Which of 8 crystals that contain arsenic has an estimated Vickers hardness of 7.17 GPa, within 0.20 GPa? We calculate the estimated Vickers hardness one candidate at a time with PET-OMat-S in UPET 0.3.1. Each candidate's bulk modulus, taken from earlier calculations, is listed in the table.

| candidate | bulk modulus (GPa) |
|---|---|
| GaIn4As5 (Imm2) | 50 |
| AlGa6As4N3 (R3m) | 78 |
| Ga5AsN4 (R3m) | 124 |
| GaIn4Sb2As3 (Cm) | 45 |
| Ga2BSb2As (Imm2) | 60 |
| Al4Ga4Sb5As3 (P3m1) | 50 |
| Al2BAsP2 (I-4m2) | 93 |
| Ga6Sb3As2P (Pm) | 52 |

The choice is guided by earlier results for crystals that contain arsenic: those with a higher bulk modulus mostly have a higher estimated Vickers hardness. We start with Al4Ga4Sb5As3, whose estimated Vickers hardness comes out as 4.58 GPa. This is too low, so a crystal with a higher bulk modulus follows: Al2BAsP2 (93 GPa), giving 7.92 GPa. A straight line through the last two results puts the target at a bulk modulus of about 83 GPa. Of the remaining candidates, AlGa6As4N3 (78 GPa) comes nearest and gives 5.85 GPa. No untried candidate has a bulk modulus between 78 GPa and 93 GPa, the interval implied by the results so far and by the rule guiding the search. The search therefore ends without a match. The closest result is 7.92 GPa, for Al2BAsP2.